Finding the biaxial strain in the (0001) plane that gives MgNiO2 (R-3m) the wanted density

The task here is to find the biaxial strain in the (0001) plane at which MgNiO2 (R-3m) has a density of 5.01 g/cm³, allowing 0.02 g/cm³ either way. The calculations use rigid-ion Morse in LAMMPS. The settings at which I am able to carry out runs are -2.4, -1.2, 0, +1.2 and +2.4 %.

I begin at 0 %, which gives 5.10 g/cm³. My result is too high at this point. Since stretching a crystal usually lowers its density, the next setting should be +2.4 %. It gives 4.94 g/cm³. If I draw a straight line through the last two results, it meets the target near +1.4 %. I run the closest available setting, +1.2 %, and obtain 5.02 g/cm³. This is within the tolerance, so the search ends here.